**Which of the crystals that contain phosphorus meets the band gap requirement**

Which of 13 crystals that contain phosphorus has a band gap of 0.8 eV, within 0.2 eV? To answer this, the band gap is calculated with r2SCAN in GPAW 26.7.0 for one candidate after another. The calculations were performed on crystal structures previously relaxed with PBEsol. The known mean atomic mass of all candidates is listed below.

| candidate | structure | mean atomic mass (u) |
|---|---|---|
| Nb4AsP3 | C2 | 67 |
| Ga5InAs3P3 | Pm | 65 |
| AlGa2As2P | C2 | 58 |
| SnP | zinc blende | 75 |
| Si2AsP3O14 | P1 | 22 |
| In3AsP2 | Cc | 80 |
| AlInAsP | I2_12_12_1 | 62 |
| InP | wurtzite | 73 |
| AlGa5As5P | P3m1 | 65 |
| LiPF6 | R-3 | 19 |
| Cd2PCl | R3m | 73 |
| BP | wurtzite | 21 |
| Al2GaP3 | I-4m2 | 36 |

In earlier results for crystals that contain phosphorus, the mean atomic mass and the band gap mostly move in opposite directions, so that a higher mean atomic mass tends to mean a smaller band gap. The candidates are picked with this in mind.

Starting with LiPF6, the calculated band gap is 8.9 eV.

That is too high. A candidate with a higher mean atomic mass is needed, so In3AsP2 (80 u) comes next and gives 0.8 eV.

The result lies within the tolerance, which makes this the crystal the search set out to find.